# Target volume per atom of TaNb3P4 (C2) reached through the strain along [100] under uniaxial stress

For TaNb3P4 (C2), the strain along [100] under uniaxial stress giving a volume per atom of 15.44 Å³ (within 0.02 Å³) is determined by a series of PBEsol runs in VASP. No settings other than -2, -1, 0, +1 and +2 % were considered in the runs.

Starting at +2 %, a value of 15.68 Å³ is obtained. The result is too high, and stretching a crystal usually gives it more volume. The next setting is therefore 0 %, for which 15.52 Å³ is obtained.

From the last two runs, a straight line suggests about -1.0 %. The closest setting available is -1 %, which yields 15.44 Å³. The target is thus met within the tolerance after three runs.

The complete sequence of runs is given in the table below.

| strain (%) | volume per atom (Å³) |
|---|---|
| 2 | 15.68 |
| 0 | 15.52 |
| -1 | 15.44 |